### TiSnS4 (single layer): locating the biaxial strain in its plane that yields a chosen mean nearest-neighbour distance

This entry records a search for the biaxial strain in its plane at which TiSnS4 (single layer) has a mean nearest-neighbour distance of 2.4949 Å, to within 0.0020 Å. All runs use PBE in GPAW 26.7.0. Only the settings 0, +1.2, +2.4 and +4.8 % were available for the calculations.

The initial run at 0 % returned 2.4856 Å. Since the value so far is too low and stretching a crystal usually moves its atoms apart, the search continued with +2.4 %. This run gave 2.5044 Å. The last two results, joined by a straight line, indicate roughly +1.2 %. At +1.2 %, the closest setting, the result was 2.4950 Å. The result agrees with the target of 2.4949 Å within the tolerance, so no further runs are needed. The search took three runs.